Calculations with LDA in the unnamed code were made, one candidate at a time, to find which of 12 crystals that contain nickel reached a transverse speed of sound of 4.37 km/s, within 0.06 km/s. The table below lists the volume per atom of the candidates, as obtained in earlier calculations.

```
candidate              volume per atom (Å³)
CoNiPt4 (P4/nmm)                     13.295
TiNi5 (F-43m)                        10.951
NiCu2Hg (P4/mmm)                     12.650
MnAlNiIr (Pmmm)                      12.361
Mn2FeNi (P4/mmm)                      9.870
GaNiAs (half-Heusler)                14.713
CoNiPd2Ge4 (Pm)                      14.017
NiCuPdSb (Pmmm)                      13.743
CaCoNiSi2 (I-4m2)                    14.215
NiRuSi2 (P2_1)                       11.713
MnAlNiRh (Pmmm)                      12.216
MnInNiRh (Pmmm)                      13.724
```

Earlier results for crystals that contain nickel showed that those with a larger volume per atom mostly had a lower transverse speed of sound, and this guided the choice of candidates.

1. The calculation for MnAlNiIr, the first candidate, gave 2.75 km/s.
2. The result was too low. A candidate with a smaller volume per atom was therefore chosen, TiNi5 at 10.951 Å³, and it gave 3.62 km/s.
3. The value fell short of the target, and Mn2FeNi, whose volume per atom of 9.870 Å³ was smaller, was calculated next. It gave 4.39 km/s.

It was thus the crystal the search had aimed at, and no further candidates were examined.